We search 15 crystals that contain zinc for an elastic constant C12 of 136 GPa within 4 GPa. The elastic constant C12 of each candidate is calculated separately with PET-MAD-S 1.6 in UPET.

Previous calculations give the formation energy of all candidates. They are shown in the following table.

| candidate | formation energy (eV/atom) |
|---|---|
| LaZnHg2 (Heusler) | -0.386 |
| Li2ZnSiS4 (I-4) | -1.207 |
| Zn4GaInOs2 (R-3m) | 0.338 |
| Zn2GaPN4 (I-4) | -0.634 |
| TiZn (CsCl type) | -0.230 |
| Y3ZnN (Pm-3m) | -0.922 |
| ZnCu2GeS4 (I-42m) | -0.592 |
| ZnSnAs2 (P3m1) | -0.215 |
| Zn6AlBi (R-3m) | 0.119 |
| Mg2Zn3HgTe6 (P3m1) | -0.675 |
| Zn6BeHgS8 (P3m1) | -0.913 |
| MgZn2CdSe2S2 (P-42m) | -1.045 |
| ZnPbS2 (R-3m) | -0.654 |
| Zn4Te3Se (I-42m) | -0.653 |
| ZnAu (CsCl type) | -0.215 |

We rely on a trend found in earlier results for crystals that contain zinc. A higher formation energy there mostly comes with a higher elastic constant C12. This trend informs which candidate to try. The first candidate is Mg2Zn3HgTe6, with an elastic constant C12 of 28 GPa. Since the value is too low, Zn4GaInOs2 is taken next for its higher formation energy of 0.338 eV/atom. The result is 136 GPa. This crystal is the one that was sought. Its value matches the target of 136 GPa within the tolerance.